**A search among crystals that contain chlorine for a given band gap**

The band gap of 9 crystals that contain chlorine is not yet known. One with 6.41 eV, within 0.20 eV, is wanted. They are calculated one at a time with r2SCAN+rVV10 in VASP 6.6.1. The geometries come from an earlier relaxation with PBE+D3(BJ).

For all candidates the mean atomic mass is known in advance.

| candidate | structure | mean atomic mass (u) |
|---|---|---|
| VCl2 | C2/m | 40.61 |
| MgCl2 | CdI2 type | 31.74 |
| ZrCl4 | P2/c | 46.60 |
| Hf2BrN2Cl | R3m | 83.39 |
| ZrPtP2Cl2 | Pm | 69.86 |
| ScCuAsCl | R3m | 54.72 |
| Cu2SiP2Cl2 | Fmm2 | 41.15 |
| HfCl4 | P2/c | 64.06 |
| AuSbPCl | P3m1 | 96.29 |

For crystals that contain chlorine, earlier results link mean atomic mass and band gap. A higher mean atomic mass usually comes with a smaller band gap. The next candidate is chosen on this basis.

First comes Cu2SiP2Cl2, with a band gap of 0.46 eV. The result lies below the target. Next is MgCl2, with a lower mean atomic mass of 31.74 u. It gives 6.34 eV. This crystal is the one sought. No further candidates need checking.